For W (bcc), the question is which thickness of a film with (001) faces yields a work function of 4.159 eV, within 0.005 eV. The answer is sought through PBE calculations performed with GPAW. Calculations are available only at the following settings: 4.8, 9.6, 14.3 and 19.1 Å.

The first run, at 14.3 Å, gives 4.127 eV. A second run is needed to find the direction, the first value being too low. It is made at 4.8 Å and gives 4.230 eV. The results at 4.8 Å and 14.3 Å enclose the target. The next run, at 9.6 Å, gives 4.161 eV. With this result inside the tolerance, the search stops.